This section describes how I searched for the pressure at which the volume per atom of BaPd2P2 (P4/mmm) equals 20.734 Å³ within 0.030 Å³, with calculations at the PBE level in VASP. Only 0, 0.5, 1 and 2 GPa can be used as settings.

The first run, at 0 GPa, gives 21.047 Å³. The value so far is too high. Since pressure lowers the volume per atom, I moved to 0.5 GPa, which gave 20.878 Å³. A straight line through the last two runs reaches the target at about 0.93 GPa. The nearest available setting is 1 GPa, which gives 20.715 Å³. That is close enough to the target of 20.734 Å³, and no further runs were needed.